Search over strain along [001] under uniaxial stress for a chosen volume per atom of Ba2TaBiO6 (C2/m)

This search looks for the strain along [001] under uniaxial stress at which the volume per atom of Ba2TaBiO6 (C2/m) hits 15.739 Å³ to within 0.006 Å³, using PET-MAD-S 1.6 as implemented in UPET 0.3.1. Runs are possible only at -0.75, 0, +0.75 and +1.5 %.

Our first setting is -0.75 %. It gives 15.703 Å³. The current result is too low. It helps to recall that stretching a crystal usually gives it more volume. Following that, we moved to +0.75 %, with a result of 15.776 Å³.

From the last two runs, a straight line predicts the target at roughly -0.01 %. The nearest setting on offer is 0 %. It yields 15.742 Å³. That is within the tolerance, so the search ends here.